Adjusting biaxial strain in the (001) plane to reach a target minimum direct gap for Hf2SiGeO8 (P-4m2)

HSE06@PBE calculations in GPAW are used to find the biaxial strain in the (001) plane at which Hf2SiGeO8 (P-4m2) has a minimum direct gap of 4.847 eV, to within 0.008 eV. The calculations used structures previously relaxed with PBEsol. The available settings are 0, +0.5, +1 and +1.5 %, and no runs can be made at other values.

Run 1 at 0 % yields 4.938 eV. First run at an extreme setting: the value is too high. All remaining settings lie on one side of it. Next is +1 %, with a result of 4.865 eV. Still short of the target. Going further, to +1.5 %, gives 4.827 eV. No available setting is within the tolerance. Between the neighbouring settings +1 % and +1.5 % the result passes 4.847 eV, but neither value is near enough. +1 % is closer and gives 4.865 eV. Drawing a straight line between the two results gives about +1.24 % as the crossing point.